Adjusting biaxial strain in the (010) plane to reach a chosen density in ZrHf2Al (Pmm2)

I wanted to find the biaxial strain in the (010) plane at which the density of ZrHf2Al (Pmm2) reaches 9.478 g/cm³, within 0.020 g/cm³, using PBE calculations in CP2K. The available settings are limited to -1.6, -0.8, 0, +0.8 and +1.6 %, and I have no runs at any other value.

The first run, at 0 %, gave 9.296 g/cm³.

So far the result is too low. It is known that stretching a crystal usually lowers its density. On that basis I continued with −1.6 %, which gave 9.470 g/cm³. The result lies within the tolerance of the target, so no further runs are needed.